# Searching crystals with the cubic perovskite structure for a target refractive index

The target is a refractive index of 1.44, within 0.03. There are 9 crystals with the cubic perovskite structure to choose from. Candidates are calculated one by one, using r2SCAN+D3(BJ) in the unnamed plane-wave code. We start from known values. Earlier calculations give the band gap of all candidates, listed here.

```
candidate,band gap (eV)
SrSiO3,3.92
KMgF3,8.41
TaAgO3,2.39
KTaO3,2.64
LiTaO3,2.87
RbTaO3,2.53
MgTiO3,2.52
SrTiO3,2.28
KZnF3,4.67
```

The choice is guided by earlier results. In crystals with the cubic perovskite structure, the band gap and the refractive index mostly move in opposite directions. A larger band gap points to a lower refractive index.

Start with TaAgO3. The calculation gives 2.40.

The result is above the target. A crystal with a larger band gap is needed. KMgF3 has a band gap of 8.41 eV, and it gives 1.43.

The search ends here. This crystal is the one sought.